## Crystals of space group Pmm2: screening by minimum optical phonon frequency

This record asks which of 15 crystals of space group Pmm2 has a minimum optical phonon frequency of 96.94 cm⁻¹, to within 4.00 cm⁻¹. The minimum optical phonon frequency is calculated for one candidate at a time with r2SCAN in GPAW.

The table below lists the volume per atom of each candidate, taken from earlier calculations.

```
candidate    volume per atom (Å³)
MgHgTeSe                     31.2
ScCuTeS                      21.7
InCuSeS                      22.9
AlInSbAs                     28.6
SiGe7                        22.5
SiGe                         21.5
MgMnTeSe                     29.2
ZnCdTeSe                     28.4
MgZn2HgSe4                   25.2
TaNb3As2P2                   16.7
Zn3HgTe2Se2                  27.0
CdGeCS                       17.8
Si11Ge                       20.4
ZnGeCS                       15.6
B4SbAsP2                     13.6
```

Earlier results for crystals of space group Pmm2 show that those with a larger volume per atom mostly have a lower minimum optical phonon frequency, and this guided the choice of candidates. MgHgTeSe is calculated first and gives 27.03 cm⁻¹. The value is below the target, so Si11Ge is chosen for its smaller volume per atom of 20.4 Å³. Its result is 98.13 cm⁻¹. That matches 96.94 cm⁻¹ closely enough, so the search stops after two runs.